Among 13 crystals that contain iodine, I searched for one with a formation energy of -1.5149 eV/atom, within 0.0600 eV/atom. The calculations used r2SCAN in VASP 6.6.1, one candidate per run.

Earlier calculations give the mean nearest-neighbour distance of each candidate. Here they are:

```
candidate	structure	mean nearest-neighbour distance (Å)
Cu2HgI4	I-42m	2.65
KTlPb2I6	Amm2	3.29
LiI	rock salt	3.00
CsKICl	R3m	3.40
Cd2CuAg3I8	C2	2.75
CsSnI2Cl	P4/mmm	3.20
CsVI3	P6_3/mmc	3.12
ScAs2S4I	P4/mmm	2.53
TlAgI2	I4/mcm	3.08
CuAgI2	I4/mcm	2.96
CuI	Cmcm	2.69
TlPbI3	Cmcm	3.28
CsPbIBr2	Pmn2_1	3.18
```

Earlier results tell us something about crystals that contain iodine. When the mean nearest-neighbour distance is larger, the formation energy is mostly lower. I relied on that.

1. I started with CsKICl, which gives -2.0168 eV/atom.
2. The value is too low. Next came CsPbIBr2, with a smaller mean nearest-neighbour distance of 3.18 Å. That gives -1.5191 eV/atom.

CsPbIBr2 meets the target with -1.5191 eV/atom. That took two runs.